For ZrCo6Si3Ge3 (P-6m2), the strain along [1-100] under uniaxial stress required to bring the density to 7.935 g/cm³, within 0.005 g/cm³, was established by a series of LDA calculations with CP2K. The available settings are restricted to -0.8, 0, +0.8 and +1.6 %.

A first run at 0 % gave 8.007 g/cm³.

The value obtained so far was too high. Since stretching a crystal usually lowers its density, the search moved to +1.6 %, which gave 7.933 g/cm³. Agreement within the tolerance was thereby reached after two runs, and the search was ended.